### Share of Al replaced by Ga needed to reach a target formation energy in MgAl2O4 (R3m)

Using r2SCAN in the unnamed code, we determine at which share of Al replaced by Ga the formation energy of MgAl2O4 (R3m) comes to -3.229 eV/atom, within 0.040 eV/atom. Keep in mind that runs exist only for 0, 25, 50, 75 and 100 %, so the answer must be one of these settings.

A first calculation at 100 % yields -2.360 eV/atom. The search began at one boundary of the settings, where the value proved too high. Moving to the only side left, it tries 75 % and finds -2.576 eV/atom.

The last step went the right way but not far enough, so the next run goes further, to 25 %. It gives -2.982 eV/atom. The direction was right but the step too short. A run further on, at 0 %, gives -3.208 eV/atom. That result is close enough to the target of -3.229 eV/atom, and no further runs are needed.